Target: a mean nearest-neighbour distance of 2.802 Å for K3AuO (Pm-3m), within 0.002 Å. The biaxial strain in the (001) plane is varied in PBEsol runs with Quantum ESPRESSO 7.5. Settings are limited to -1.5, -1, -0.5 and 0 %.

Starting at -1 % gives 2.791 Å. The value so far is too low. Since stretching a crystal usually moves its atoms apart, the next run uses -0.5 %, which gives 2.802 Å. With this result inside the tolerance, the search is complete.